### Searching crystals of three elements for a target minimum direct gap

Target: a minimum direct gap of 1.19 eV ± 0.05 eV, sought among 10 crystals of three elements. Each candidate is a separate LDA calculation in CP2K. All structures were relaxed with PBEsol in an earlier step, and were not relaxed again for these calculations.

The mean atomic mass of each candidate is already known and is listed below.

\begin{tabular}{lr}
\hline
candidate & mean atomic mass (u) \\
\hline
Y3InN4 (I4/mmm) & 54.7 \\
Sc2GaN3 (Immm) & 33.6 \\
AlIn2As3 (Cm) & 80.2 \\
Mg6Te5Se (P-3m1) & 71.9 \\
ZnSnO3 (R32) & 46.4 \\
Sc2AlN3 (C2/m) & 26.5 \\
InAlSb2 (P3m1) & 96.3 \\
Al2B3P5 (Cm) & 24.1 \\
LaAlO3 (I4/mcm) & 42.8 \\
AlIn2N3 (Cmc2\_1) & 49.8 \\
\hline
\end{tabular}

Earlier results for crystals of three elements show that those with a higher mean atomic mass mostly have a smaller minimum direct gap, and this guided the choice of candidates.

The search begins with Sc2GaN3, whose minimum direct gap comes out at 1.62 eV. The value is above the target, so ZnSnO3 is chosen for its higher mean atomic mass of 46.4 u. Its result is 1.18 eV. The search ends with this crystal, whose result is within the tolerance.